### Which share of Zr replaced by Hf gives ZrC (rock salt) the maximum zone-centre vibration frequency we want?

For ZrC (rock salt), the aim is a maximum zone-centre vibration frequency of 587 cm⁻¹, within 2 cm⁻¹. The question is what share of Zr replaced by Hf gets there, and PBEsol calculations in VASP answer it. Here the choice is restricted: a run can be set up at 0, 25, 50, 75 and 100 %, but nowhere else.

A first calculation is made at 25 %. It returns 554 cm⁻¹. With the value too low and no direction yet known, the next calculation goes to 0 %. It returns 544 cm⁻¹. The last step went the wrong way, so the next run is on the other side, at 75 %. It gives 576 cm⁻¹. Closer, but not close enough. Pushing on to 100 % gives 587 cm⁻¹. Close enough: the search is complete.